Suppose we need a crystal with a formation energy of −0.436 eV/atom, within 0.100 eV/atom, and we have 16 crystals of space group C222 to choose from. The formation energy is calculated with MACE-MPA-0 in MACE, one candidate at a time.

We can draw on earlier calculations here, since they give the mean nearest-neighbour distance of every candidate. The table that follows summarizes them.

| candidate | mean nearest-neighbour distance (Å) |
|---|---|
| Ti3SnO8 | 1.96 |
| Ta2WMoSi8 | 2.56 |
| ZrHf2O6 | 1.96 |
| In4AuPdSb4 | 2.86 |
| AuPdBi8 | 2.97 |
| NiSn8Sb | 2.77 |
| Nb2Co2NiPtSi4 | 2.33 |
| GePb2O6 | 1.91 |
| B6SbAsP4 | 2.01 |
| GeC2O6 | 1.43 |
| ZrHfCo2Ni2Si4 | 2.38 |
| Al8NiAgIr2 | 2.54 |
| Ge2BiSb3Se8 | 2.82 |
| Zr2HfGeS8 | 2.48 |
| Ta4Nb4SiCN4 | 2.16 |
| Al8CoCu3 | 2.50 |

A helpful pattern comes from earlier results for crystals of space group C222: when the mean nearest-neighbour distance is larger, the formation energy is mostly higher too. We use this to decide where to look.

To get started, we calculate Nb2Co2NiPtSi4 and obtain −0.549 eV/atom.

Since the result is too low, the next candidate should have a larger mean nearest-neighbour distance. ZrHfCo2Ni2Si4, at 2.38 Å, gives −0.783 eV/atom.

With ZrHfCo2Ni2Si4, the value went the wrong way, so the mean nearest-neighbour distance cannot be the only thing that counts. The search goes on. To bring the value up toward the target, we pick a crystal with a larger mean nearest-neighbour distance, namely Al8NiAgIr2 with 2.54 Å. It yields −0.441 eV/atom.

Since this result falls within the tolerance, we have found the crystal that matches −0.436 eV/atom, after three runs.